## How the biaxial strain in the (110) plane sets the mean nearest-neighbour distance of SnO2 (rutile)

Our target is a mean nearest-neighbour distance of 2.03 Å for SnO2 (rutile), within 0.01 Å, and the setting to vary is the biaxial strain in the (110) plane. Each run is a PBEsol calculation in GPAW. Only certain settings are open to the calculations here, namely -2, -1, 0, +1 and +2 %.

Starting at 0 %, we obtain 2.06 Å.

At this point the value is too high. It is well established that stretching a crystal usually moves its atoms apart, so −2 % is the sensible next step. It gives 2.03 Å.

The run at −2 %, with 2.03 Å, meets the target, so we can stop after two runs.